Which of 9 crystals of three elements has an effective hole mass of 0.712 mₑ, within 0.040 mₑ? The effective hole mass is calculated for one candidate at a time with r2SCAN in Quantum ESPRESSO 7.5. Before these calculations, the structures were relaxed with a different method, LDA. The table below lists the minimum direct gap of every candidate, taken from earlier calculations.

| candidate | minimum direct gap (eV) |
|---|---|
| Si2CO6 (C2) | 7.26 |
| TiSi4C5 (R3m) | 1.84 |
| Ag3AuS2 (R32) | 1.81 |
| LiBS2 (P3m1) | 1.55 |
| BaHI (P4/nmm) | 3.04 |
| Ca5ZnO6 (P-3m1) | 4.21 |
| K3ICl2 (P-6m2) | 4.08 |
| YAlO3 (R-3) | 5.49 |
| Mg5ZnO6 (P-3m1) | 4.51 |

Among crystals of three elements, a larger minimum direct gap has mostly gone with a larger effective hole mass in earlier results, and the search uses this as a guide. Starting with Ca5ZnO6, the effective hole mass comes out at 0.954 mₑ. Too high, so BaHI is tried next, with a smaller minimum direct gap of 3.04 eV. Its result is 0.728 mₑ. With this result the target is met, and the search among the crystals is complete.